The aim is to locate the biaxial strain in the (001) plane for which AlCl3 (C2/m) has a density of 2.39 g/cm³, accurate to 0.01 g/cm³, and VASP 6.6.1 calculations at the PBE+D3(BJ) level serve this purpose. In practice this question can only be addressed at -2, -1, 0, +1 and +2 %, since these are the only settings at which runs are possible.

At +1 %, the initial calculation yields 2.43 g/cm³. The result so far was too high, and since stretching a crystal usually lowers its density, the next run used +2 %, which gave 2.39 g/cm³. This value is within the tolerance of the target, so no further runs were needed, and the search was complete after two runs.